**Finding the right pressure for a chosen lattice parameter a in Cd2PbTe2Se (Imm2)**

At which pressure does the lattice parameter a of Cd2PbTe2Se (Imm2) reach 4.4194 Å, within 0.0200 Å? Calculations with r2SCAN in VASP 6.6.1 can answer this. Runs were possible at a fixed set of settings only. These were 0, 2, 4 and 6 GPa.

At 0 GPa, the calculation gives 4.5760 Å. The search tries 4 GPa next and gets 4.3811 Å. The reason for this choice is simple. The value was too high, and pressure usually shortens the lattice parameters. The target lies between the results at 0 GPa and 4 GPa. So we try 2 GPa, which lies in between. It gives 4.4748 Å. The search ends without a match. The target of 4.4194 Å lies between the results for 2 GPa and 4 GPa, two neighbouring settings. Neither result is within the tolerance. The closest is 4 GPa, with 4.3811 Å. A straight line between the two results reaches the target at about 3.2 GPa.